The target is a minimum direct gap of 4.062 eV for SnSiO4 (P2_1/c), within 0.020 eV, and the setting to find is the pressure. The runs used HSE06@PBE in GPAW 26.7.0. The geometries come from a prior relaxation with PBEsol. Runs are possible only at 0, 2, 4 and 8 GPa.

The first run, at 0 GPa, gives 3.983 eV. With the first run at the limit of the range giving a value that was too low, every remaining setting lies on one side of it. Next in line was 4 GPa, which gave 4.167 eV. A linear estimate through the last two runs gives about 1.7 GPa. 2 GPa is the nearest setting there, with 4.075 eV. That is within the tolerance of the target, so the search ends here.